The volume per atom across crystals that contain lutetium and the crystal closest to a target

Out of 10 crystals that contain lutetium, we want the one with a volume per atom of 10.87 Å³, within 0.60 Å³. Candidates are calculated in turn with r2SCAN, using the unnamed code.

Listed below is the known mean atomic mass for each of the candidates.

| candidate | structure | mean atomic mass (u) |
|---|---|---|
| Lu2AsP | R-3m | 113.96 |
| LuYN2 | P4/mmm | 72.97 |
| LuScN2 | P4/mmm | 61.98 |
| LaLuAs2 | R-3m | 115.93 |
| LaLuAs2 | P4/mmm | 115.93 |
| LuAlN2 | R-3m | 57.49 |
| Lu2AsP | P4/mmm | 113.96 |
| LuBi | rock salt | 191.97 |
| LuGaAs2 | R-3m | 98.63 |
| LuScP2 | R-3m | 70.47 |

For crystals that contain lutetium, earlier results point to a pattern: when the mean atomic mass is higher, the volume per atom is mostly larger as well. We choose candidates with that in mind.

We start with LaLuAs2 (R-3m): 26.20 Å³.

Since that is too high, we choose LuAlN2, with a lower mean atomic mass of 57.49 u, and obtain 10.81 Å³.

That is close enough to 10.87 Å³. This crystal is the answer, and the search took two runs.